Among 9 crystals that contain zinc, one with a c-axis lattice thermal conductivity at 300 K of 21 W/(m K) is sought. The tolerance is 1 W/(m K). Calculations use PET-MAD-S 1.6 in UPET and cover one candidate per run. The following table gives each candidate with its mean atomic mass, known beforehand.

```
candidate         mean atomic mass (u)
ZnCd2Se3 (P3m1)                  87.85
K4ZnAs2 (R-3m)                   53.09
MgZn3Te4 (I-42m)                 91.36
SrZn2P2 (P-3m1)                  56.07
ZnCd2S3 (P3m1)                   64.40
Zn8SO7 (P3m1)                    41.69
ZnCd2Te3 (P3m1)                 112.17
MgZn2O3 (I-4m2)                  33.84
ZnBeS2 (R3m)                     34.63
```

Earlier results for crystals that contain zinc show a trend. Those with a higher mean atomic mass mostly have a lower c-axis lattice thermal conductivity at 300 K. This guides the choice of candidates. The first candidate is ZnCd2Te3. Its c-axis lattice thermal conductivity at 300 K comes out as 4 W/(m K). The last result is too low. A crystal with a lower mean atomic mass is next. This is ZnCd2S3, with a mean atomic mass of 64.40 u. It gives 7 W/(m K). The value lies below the target. So the next candidate should have a lower mean atomic mass. MgZn2O3 is chosen, at 33.84 u. Its result is 27 W/(m K). By a straight line through the last two points, the target needs a mean atomic mass of about 43.01 u. Of the remaining crystals, Zn8SO7 is closest with 41.69 u. It yields 21 W/(m K). The condition is fulfilled by this crystal. No further candidates are examined.